For NaLaHf2O6 (I-42m), we look for the biaxial strain in the (110) plane at which the mean nearest-neighbour distance equals 2.190 Å within 0.002 Å. Each run uses PBE in VASP. The setting must come from the list -2, -1, 0, +1 and +2 %, as these are the only values at which a run is possible.

We begin at 0 % and obtain 2.176 Å. So far the value is too low. Given that stretching a crystal usually moves its atoms apart, the search turns to +2 %, where the calculation yields 2.189 Å. Here the result reaches the target of 2.190 Å within the tolerance, and the search ends.